This part asks at which biaxial strain in the (001) plane the mean nearest-neighbour distance of NbP (I4_1md) comes to 2.552 Å, with a tolerance of 0.001 Å. To answer this, calculations were run with PET-OMat-S in UPET. No settings other than 0, +0.75, +1.5 and +2.25 % can be used in the calculations.

Starting at 0 %, the calculated value is 2.548 Å. The current result is too low. From physics it is known that stretching a crystal usually moves its atoms apart. Following this, the next run used +1.5 % and gave 2.556 Å.

A linear estimate from the last two runs gives about +0.75 %. The next run is therefore made at +0.75 %, the nearest available setting, and gives 2.552 Å. Since this lies within the tolerance, no further runs are needed.